This search looks for the pressure that brings the volume per atom of Si2Ge3Sn3 (Cm) to 27.359 Å³, with a tolerance of 0.100 Å³, using PBE calculations run in the unnamed code. The calculations are restricted to the following settings: 0, 1.5, 3 and 4.5 GPa.

A first calculation at 0 GPa gives a value of 28.935 Å³. Because pressure lowers the volume per atom, a result that is too high tells us which side of the range to try next. We therefore choose 1.5 GPa and obtain 28.105 Å³. Based on a linear estimate through the last two runs, the target should lie at about 2.8 GPa. At 3 GPa, the nearest available setting, the result is 27.391 Å³. The result is close enough to the target of 27.359 Å³, and the search stops after three runs.